# Finding the biaxial strain in the (001) plane that gives ThB6 (Pm-3m) a chosen mean nearest-neighbour distance

We want to know at which biaxial strain in the (001) plane the mean nearest-neighbour distance of ThB6 (Pm-3m) comes to 1.8328 Å, allowing a deviation of 0.0020 Å. Calculations with r2SCAN+SOC in the unnamed plane-wave code give the answer. Keep in mind that the settings are fixed in advance. Only -1.6, -0.8, 0, +0.8 and +1.6 % can be used.

We start at 0 %. This gives 1.8225 Å. To correct a value that is too low, we use the fact that stretching a crystal usually moves its atoms apart. This leads to +1.6 %, and the run gives 1.8416 Å. A straight line through the last two runs reaches the target at about +0.86 %. The nearest available setting is +0.8 %, which gives 1.8320 Å. This meets the tolerance, and the search finishes.